Results of the minimum direct gap search over crystals that contain nitrogen

To find which of 14 crystals that contain nitrogen reaches a minimum direct gap of 2.7 eV (within 0.2 eV), I calculated candidates one after the other using GLLB-SC in GPAW. Before these calculations, I relaxed the structures with r2SCAN.

Here are the known values of the mean atomic mass for all the candidates.

```
candidate,structure,mean atomic mass (u)
Si3Ge3N8,C2,29.59
AlBN2,Pmc2_1,16.45
ZnGeN2,Pna2_1,41.51
InAlN2,I-42d,42.45
Zr3Si3N8,P-6,33.57
B2PN,P-4m2,16.65
AlB2N3,Cc,15.10
Y2AlBN4,Cm,33.95
Sc3AlN4,P-43m,27.23
Al2BN3,P6_3mc,17.80
Sn3N4,I-43d,58.88
ScAlN2,R3m,24.99
Ba3Si6N2O12,P-3,34.80
HfGe2N4,R3m,54.25
```

For crystals that contain nitrogen, previous results suggest that the mean atomic mass and the minimum direct gap mostly move in opposite directions. Candidates with a higher mean atomic mass should therefore have a smaller minimum direct gap, and I chose on that basis. First up was Sc3AlN4, with a result of 4.6 eV. The value was above the target. Going to a higher mean atomic mass meant InAlN2, at 42.45 u, which gave 2.6 eV. That puts it within the tolerance, so I stopped the search with this crystal.